**Screening crystals that contain nickel by Fermi velocity**

Among 10 crystals that contain nickel, which one reaches a Fermi velocity of 5.656 ×10⁵ m/s, within 0.100 ×10⁵ m/s? Calculations with PBE in Quantum ESPRESSO 7.5 go through them one at a time.

Here is the volume per atom for each candidate, taken from earlier calculations.

| candidate | structure | volume per atom (Å³) |
|---|---|---|
| NiPtSi2 | P4mm | 13.34 |
| FeCoNi2 | Pmm2 | 11.17 |
| CoNi2Cu | Cmmm | 11.13 |
| CoNiCuIr | Pmm2 | 12.16 |
| NbAlCoNi | P4mm | 13.01 |
| CoNi2Mo | F-43m | 11.97 |
| Fe2Ni | CdI2 type | 11.56 |
| GaNiCuAg | F-43m | 13.76 |
| Mn2CdNi | P4/mmm | 15.13 |
| MnNiPdPt | Pmmm | 13.89 |

The choice is guided by a trend seen earlier for crystals that contain nickel: those with a larger volume per atom tend to have a higher Fermi velocity.

1. The first candidate is FeCoNi2, with a Fermi velocity of 2.639 ×10⁵ m/s.
2. Since the value falls short, we turn to NiPtSi2, with a larger volume per atom of 13.34 Å³. The result is 5.706 ×10⁵ m/s.

This is the crystal we were looking for, found after two runs.